This search uses MACE-MPA-0 in MACE 0.3.16 to find the biaxial strain in the (001) plane at which MoB (Cmcm) reaches a minimum optical phonon frequency of 183.0 cm⁻¹ within 2.0 cm⁻¹. Runs were not possible at arbitrary settings. We could use -1.6, -0.8, 0, +0.8 and +1.6 % and no others.

The first run, at 0 %, gives 172.5 cm⁻¹.

This is too low, and a single run does not tell us which way to go. So we make a second run, at +1.6 %, which gives 151.4 cm⁻¹.

Drawing a straight line through the last two results, we expect the target near -0.80 %. We take the closest setting we can, -0.8 %, and get 182.2 cm⁻¹.

The value is within the tolerance, which completes the search after three runs.